This search asks which biaxial strain in the (001) plane gives SiGe2CN4O2 (P1) a density of 4.17 g/cm³, to within 0.01 g/cm³. Each step is a PBEsol calculation in VASP 6.6.1. Only the settings -3, -2, -1 and 0 % are available for calculation.

The search opens at −3 % with a result of 4.29 g/cm³.
The current value is too high. It is known that stretching a crystal usually lowers its density, so the search shifts to −2 % and finds 4.23 g/cm³.
A linear estimate places the target around −1.0 %. We take the nearest setting, −1 %, and obtain 4.17 g/cm³.
That is within the tolerance, so the search stops here.